## Finding the biaxial strain in the (0001) plane that gives BaAl2B2O7 (R32) the wanted strain normal to the plane

At which biaxial strain in the (0001) plane does the strain normal to the plane of BaAl2B2O7 (R32) reach -3.903 %, within 0.400 %? I ran CHGNet 0.3.0 calculations in the chgnet package to find out. Calculations were possible at -3, -1.5, +1.5 and +3 %, and at no other settings.

At -1.5 % the result is 2.084 %.

The value so far is too high. Since a crystal that is stretched in a plane usually gets thinner across it, the next run goes to +1.5 %, which gives -2.141 %.

The last two runs, joined by a straight line, hit the target at roughly +2.8 %. +3 % is the nearest setting I can use, and it gives -3.974 %.

That meets the target of -3.903 % within the tolerance. The search is finished.